## Crystals of space group P6_3/mmc screened for a target band gap

We search 10 crystals of space group P6_3/mmc for a band gap of 0.44 eV, within 0.03 eV. Each candidate needs its own calculation. These use r2SCAN in GPAW. Before these calculations, all structures were relaxed with PBE. For all candidates, the mean atomic mass is known in advance. It is listed below.

```
candidate  mean atomic mass (u)
NbP                          62
Re                          186
K3Bi                         82
Ti3AlC2                      32
K3As                         48
Li3As                        24
Ta2GaC                      111
K3P                          37
K3Sb                         60
Pt2Si                       139
```

The choice is guided by earlier results for crystals of space group P6_3/mmc. In those, the mean atomic mass and the band gap mostly move in opposite directions. A higher mean atomic mass therefore points to a smaller band gap. We begin with Ta2GaC, which gives 0.00 eV. This is too low. So we pick a crystal with a lower mean atomic mass: K3As, with 48 u. It gives 0.46 eV. The result is close enough to the target. This crystal is the answer.